The question was at which biaxial strain in the (001) plane the volume per atom of BaCu3O4 (Cmmm) reaches 14.53 Å³, within 0.02 Å³. I answered it with LDA calculations in VASP. The setup allows runs at 0, +1, +2 and +3 %, but not at any other setting.

The run at +2 % came first, with 14.40 Å³. With the current value too low, and given that stretching a crystal usually gives it more volume, the sensible next step was +3 %. It produced 14.52 Å³. That was close enough, so the search ended after two runs.